The question is which strain along [010] under uniaxial stress gives Ba2ScTaO6 (Amm2) a volume per atom of 14.149 Å³, within 0.006 Å³. Runs at several settings with PET-MAD-S 1.6 in UPET 0.3.1 answer it. For reference, the available settings are -0.5, 0, +0.5 and +1 %, and no others.

The first run, at 0 %, gives 14.070 Å³. It is known that stretching a crystal usually gives it more volume. With the current value too low, the next setting to try is +0.5 %, which yields 14.108 Å³. The last two points define a straight line that meets the target at about +1.04 %. At +1 %, the closest available setting, the value is 14.150 Å³. The result meets the target within the tolerance, which ends the search after three runs.